**Setting pressure so that PdTe2 (CdI2 type) has the wanted maximum zone-centre phonon frequency without LO shift**

This search concerns PdTe2 (CdI2 type): which pressure gives a maximum zone-centre phonon frequency without LO shift of 191 cm⁻¹, within 1 cm⁻¹? Each run is a PET-MAD-S 1.6 calculation in UPET. We can only run the calculations at 0, 1.5, 3 and 6 GPa.

At 0 GPa, the first result is 176 cm⁻¹. The value from the first run, made at the extreme setting, is too low. With only one direction left, we take 3 GPa next. The result is 183 cm⁻¹. A straight line through the last two runs reaches the target at about 6.4 GPa. The nearest available setting is 6 GPa, which gives 191 cm⁻¹. The result matches the target within the tolerance, so we stop here.